Goal: find which of 10 crystals that contain iron has a shear modulus of 87 GPa, within 2 GPa. Candidates are calculated one at a time with SevenNet-l3i5 in SevenNet. For each candidate, the volume per atom from earlier calculations is listed below.

<table>
<tr><th>candidate</th><th>structure</th><th>volume per atom (Å³)</th></tr>
<tr><td>CrAlFe2</td><td>Heusler</td><td>11.39</td></tr>
<tr><td>Mn2FeNi</td><td>P2/m</td><td>10.72</td></tr>
<tr><td>MnFeNiPt</td><td>Pmmm</td><td>12.68</td></tr>
<tr><td>FeCo3</td><td>Cu3Au type</td><td>11.17</td></tr>
<tr><td>FeCoB2</td><td>Amm2</td><td>7.87</td></tr>
<tr><td>Fe2Ni8PdPt</td><td>Pm</td><td>11.72</td></tr>
<tr><td>Mn3Fe2RuAs3</td><td>Amm2</td><td>13.58</td></tr>
<tr><td>FeNi3</td><td>Cu3Au type</td><td>11.07</td></tr>
<tr><td>Ta3Nb3Fe7</td><td>R3m</td><td>14.12</td></tr>
<tr><td>FeCoSn2</td><td>P2_1</td><td>16.23</td></tr>
</table>

In earlier results for crystals that contain iron, the shear modulus is mostly lower where the volume per atom is larger. This is used to pick candidates.

1. The first calculation, for Ta3Nb3Fe7, gives 67 GPa.
2. Since the value is too low, we pick Fe2Ni8PdPt, whose volume per atom is smaller at 11.72 Å³. The result is 69 GPa.
3. The result is below the target, so the next candidate has a smaller volume per atom. Mn2FeNi, at 10.72 Å³, gives 94 GPa.
4. Linear estimate from the last two results: volume per atom about 11.00 Å³. Nearest remaining: FeNi3, with 11.07 Å³, giving 86 GPa.

With the target, 87 GPa, met, this is the crystal sought. The search ends after four runs.